The aim is to find the share of As replaced by P at which AlBAsN (P-6m2) has a density of 2.56 g/cm³, within 0.06 g/cm³. The runs use PBE+D3(BJ) in the unnamed code. Runs can be made at 0, 25, 50, 75 and 100 % only.

The first run, at 25 %, gives 3.27 g/cm³.
The value is above the target. The direction is not yet known, so a second run follows at 50 %. The result is 3.00 g/cm³.
A linear estimate from the last two runs puts the target near 91 %. The closest setting is 100 %, which gives 2.44 g/cm³.
The results at 50 % and 100 % lie on either side of the target. So 75 % is tried next. It gives 2.73 g/cm³.
The results for 75 % and 100 % lie on either side of the target of 2.56 g/cm³. These two settings are neighbours, so no setting between them is available. Neither result is within the tolerance. The nearer one is 100 %, at 2.44 g/cm³. A straight line between them gives about 90 %.